Among 10 crystals of four elements, one with an elastic constant C13 of 106 GPa, within 3 GPa, was to be found. Candidates were calculated one at a time with SevenNet-l3i5 in SevenNet. The volume per atom of each candidate is known from earlier calculations and is listed below.

| candidate | structure | volume per atom (Å³) |
|---|---|---|
| ZrHfPb2O6 | P4/mmm | 14.6 |
| Ta2Nb2CN3 | P-6m2 | 11.2 |
| In3Ni2Cu3Pd4 | P3m1 | 15.1 |
| MgZnCd2Te4 | P3m1 | 34.3 |
| Li2TaNbS6 | R3 | 19.4 |
| In2NiPdSn4 | P-3m1 | 24.0 |
| TiNbAlC | P-6m2 | 14.4 |
| Ba2TaRuO6 | P4/mmm | 13.8 |
| LiSiBSe4 | I-4 | 22.6 |
| Nb3SnPb2O9 | P4/mmm | 13.9 |

For crystals of four elements, a larger volume per atom has been found in earlier results to go mostly with a lower elastic constant C13. The choice was guided by this.

1. The first candidate taken was Ta2Nb2CN3, and its elastic constant C13 came out as 278 GPa.
2. Too high a result was obtained, and the next candidate, In2NiPdSn4, was picked for its larger volume per atom of 24.0 Å³. Its result is 47 GPa.
3. By a linear estimate through the last two results, the target lies at a volume per atom of about 20.7 Å³. Among the remaining candidates, Li2TaNbS6 is closest, at 19.4 Å³, and gave 33 GPa.
4. For Li2TaNbS6, the result went the wrong way, which shows that the volume per atom does not decide everything. The search was continued from there. To bring the result up, Ba2TaRuO6 was taken next, as its volume per atom of 13.8 Å³ is smaller. It gave 107 GPa.

The target of 106 GPa is met within the tolerance, so this crystal is the one that was sought.